**Biaxial strain in its plane as a handle on the electron affinity of BiSBr (single layer)**

Let's find, for BiSBr (single layer), the biaxial strain in its plane at which the electron affinity is 5.217 eV, allowing 0.020 eV either way. The calculations are done with PBEsol in GPAW. Before guessing, remember that the setting can only be -1.5, -0.75, 0, +0.75 and +1.5 %, because those are the runs we are able to do.

The first run, at 0 %, gives 5.045 eV. This falls short of the target. One result alone doesn't tell us which way to go, so a second run at +0.75 % follows and gives 5.136 eV.

A straight line through the last two runs hits the target at about +1.42 %. The nearest available setting is +1.5 %, and there we get 5.225 eV. Close enough to 5.217 eV, and the search ends after three runs.